For 11 crystals that contain strontium, the volume per atom is calculated with r2SCAN in VASP, candidate by candidate, until one reaches 16.85 Å³ within 0.70 Å³. The known mean atomic mass of the candidates is as follows.

| candidate | mean atomic mass (u) |
|---|---|
| SrNi3O4 (P4/mmm) | 40.96 |
| Sr4AlIn3Sn4 (P3m1) | 99.73 |
| SrH2 (fluorite) | 29.88 |
| Ba3SrZr2O8 (Amm2) | 57.86 |
| Sr2InPd2 (C2/c) | 100.58 |
| Ba7Sr (Fm-3m) | 131.12 |
| BaSrTi2O6 (Cm) | 41.67 |
| Sr2MgTeO6 (P4/mmm) | 42.31 |
| SrMgZrVO6 (F-43m) | 35.01 |
| SrTiGa2Pt2 (Imm2) | 110.85 |
| SrPdPt (Imma) | 129.71 |

Among crystals that contain strontium, a higher mean atomic mass mostly goes with a larger volume per atom, according to earlier results. This guides the choice of candidates.

1. The search starts with SrPdPt, which gives 20.12 Å³.
2. With the value too high, SrTiGa2Pt2 follows, with a lower mean atomic mass of 110.85 u. It yields 19.59 Å³.
3. Since the value is above the target, a crystal with a lower mean atomic mass is chosen next. This is Sr2InPd2, at 100.58 u, and it gives 25.78 Å³.
4. For Sr2InPd2, the result moved the wrong way. The mean atomic mass is therefore not the only factor, and the search continues. With the value too high, Ba3SrZr2O8 follows, with a lower mean atomic mass of 57.86 u. It yields 16.60 Å³.

With this value inside the tolerance, the crystal is the one sought, and the workflow finishes after four runs.